### Picking a crystal by its change in volume per atom among point defects in crystals that contain selenium

Target: a change in volume per atom of -3.37 %, with a tolerance of 0.20 %, from a pool of 12 point defects in crystals that contain selenium. We calculate candidates one by one with rev-vdW-DF2 in VASP. For each candidate, the distance to the site's neighbours is already known from earlier calculations, as listed here.

| candidate | crystal structure | defect | mean distance to neighbours (Å) |
|---|---|---|---|
| GaSe | P-6m2 | Pb-doped, cell of 32 atoms | 2.7774 |
| ZnSnTeSe | P3m1 | Cu-doped, cell of 32 atoms | 2.5250 |
| Pt5Se7S3 | P3m1 | 4.76% Br | 2.6759 |
| TaWSe3S | P3m1 | Bi-doped, cell of 24 atoms | 2.9928 |
| Mo4Te3SeS4 | P3m1 | Br-doped, cell of 36 atoms | 2.6382 |
| Bi2Se | P-3m1 | 4.17% Fe | 2.8542 |
| BiSb3Te5Se | R3m | Cd-doped, cell of 30 atoms | 3.0643 |
| W2Mo2Te5Se3 | P3m1 | Cl-doped, cell of 36 atoms | 2.4878 |
| TaWSeS3 | P3m1 | Sb-doped, cell of 24 atoms | 2.8063 |
| Ge4Se3S | Pm | 16.7% Bi | 2.8993 |
| PtSn2Se2S4 | P-3m1 | P-doped, cell of 36 atoms | 2.6008 |
| Bi2SeO5 | Aem2 | Hf-doped, cell of 32 atoms | 2.0755 |

We can use what is known for point defects in crystals that contain selenium. In earlier results, those with a larger distance to the site's neighbours mostly had a larger change in volume per atom, so that is how we pick. For Cd-doped BiSb3Te5Se, the first candidate, the change in volume per atom is -1.31 %. Since that is too high, we choose Bi2Se with 4.17% Fe, with a smaller distance to the site's neighbours of 2.8542 Å, and obtain -2.32 %. Fit a straight line to the last two results and the target falls at a distance to the site's neighbours of roughly 2.6358 Å. We take Br-doped Mo4Te3SeS4, with 2.6382 Å, and get -0.71 %. That run for Br-doped Mo4Te3SeS4 moved away from the target. Distance to the site's neighbours does not settle it by itself, and we carry on. Since that is too high, we choose Cl-doped W2Mo2Te5Se3, with a smaller distance to the site's neighbours of 2.4878 Å, and obtain -1.36 %. Above the target, so a smaller distance to the site's neighbours is next: Hf-doped Bi2SeO5 with 2.0755 Å. Result: -3.35 %. That is close enough to -3.37 %. This crystal is the answer, and the search took five runs.